At what share of Hf replaced by Ti does ZrHf3O8 (I-42m) reach a volume per atom of 11.294 Å³, to within 0.040 Å³? I run PBE calculations in VASP to answer that. The available runs cover 0, 33.3, 66.7 and 100 %, with nothing in between.

I start at 33.3 % and get 11.150 Å³. That falls short of the target, but one run alone does not show which way to go. At 66.7 % I get 10.901 Å³.

Going by a straight line through the last two points, the target lies at about 14 %. So I take 0 %, the nearest setting, which gives 11.305 Å³. With 11.305 Å³ at 0 %, the target is met after three runs.